For WMoTe3Se (P3m1), the lattice parameter c should reach 13.40 Å, give or take 0.07 Å. The setting varied is the share of Te replaced by S, and each run uses r2SCAN+rVV10 in VASP 6.6.1. Runs are available only at the following settings: 0, 33.3, 66.7 and 100 %.

Starting at 100 %, the calculation gives 12.62 Å.

Since the first value, taken at one end of the available settings, was too low, the remaining candidates all lie on a single side. Next comes 33.3 %, and it gives 13.43 Å.

That is within the tolerance of the target, so the search ends after two runs in total.

An interpolation between the runs puts the point of exactly 13.40 Å at about 35.8 %.